**Tuning the formation energy of Li2Si2O5 (Ccc2) by share of Si replaced by Ge**

I now ask what share of Si replaced by Ge brings the formation energy of Li2Si2O5 (Ccc2) to −2.32 eV/atom, allowing a tolerance of 0.04 eV/atom. To find out, I carried out a series of SevenNet-0+D3(BJ) calculations in SevenNet. The available data are limited to the settings 0, 25, 50, 75 and 100 %.

The first run, at 75 %, gives −2.13 eV/atom. This is too high. Since one run does not tell me in which direction to move, I made a second run at 50 %, which gives −2.32 eV/atom. With this result inside the tolerance, no further runs are needed. The search took two runs.